At what biaxial strain in the (111) plane does the maximum zone-centre phonon frequency without LO shift of AlN (rock salt) reach 440.4 cm⁻¹, to within 4.0 cm⁻¹? This question is addressed here by calculations with PBEsol in Quantum ESPRESSO. The set of settings at which calculations were possible is limited to -2, -1, 0, +1 and +2 %.

The first calculation, at 0 %, gives 461.4 cm⁻¹. The value lies above the target. To establish the direction in which to proceed, a second run is made at +2 %, with the result 419.7 cm⁻¹. A straight line through the last two results reaches the target at about +1.0 %. The nearest available setting is +1 %, which gives 440.1 cm⁻¹. This lies within the tolerance around the target of 440.4 cm⁻¹, and the search ends after three runs.